# Tuning the lattice parameter a of Hf2Pb2N3F3 (Pmmm) by pressure

Search for the pressure that brings the lattice parameter a of Hf2Pb2N3F3 (Pmmm) to 3.882 Å, within 0.008 Å, using r2SCAN+rVV10 calculations in the unnamed plane-wave code. The available settings are 0, 4, 8, 12 and 16 GPa. No runs are possible between or beyond them.

Starting at 0 GPa gives 4.047 Å.

4 GPa next, because the value is too high and pressure usually shortens the lattice parameters. Result: 4.001 Å.

Drawing a straight line through the last two points puts the target near 14.3 GPa. The closest setting on offer is 16 GPa. Result: 3.882 Å.

Inside the tolerance, so search finished. Total: three runs.